# Searching over the strain along [001] under uniaxial stress for a chosen band gap of GeO2 (P4_2/mnm)

To find the strain along [001] under uniaxial stress at which the band gap of GeO2 (P4_2/mnm) comes to 1.48 eV (within 0.02 eV), I ran PBEsol calculations in ABINIT 10.8.3. As for the grid, it covers -1, 0, +1 and +2 % and nothing in between, since no other settings could be run.

I began at 0 % and got 1.60 eV. To see which way to go from a value that is too high, a second run at +1 % is needed. It gives 1.49 eV. Close enough: the result is within tolerance, and two runs were needed in total.